## Searching over the strain along [001] under uniaxial stress for a target volume per atom in Si3Ge4Sn (P-4m2)

Here the aim is to adjust the strain along [001] under uniaxial stress until the volume per atom of Si3Ge4Sn (P-4m2) comes within 0.01 Å³ of 24.30 Å³. Each run is a calculation with GFN1-xTB in tblite. The calculations can be carried out only at the following settings: -1.6, -0.8, 0, +0.8 and +1.6 %.

We begin at 0 % and obtain 24.18 Å³. Our result is too low, and we use what is known to decide the next step. As stretching a crystal usually gives it more volume, the appropriate setting is +1.6 %. With it we obtain 24.30 Å³. The value agrees with the target of 24.30 Å³ within the tolerance, which concludes the search after two runs.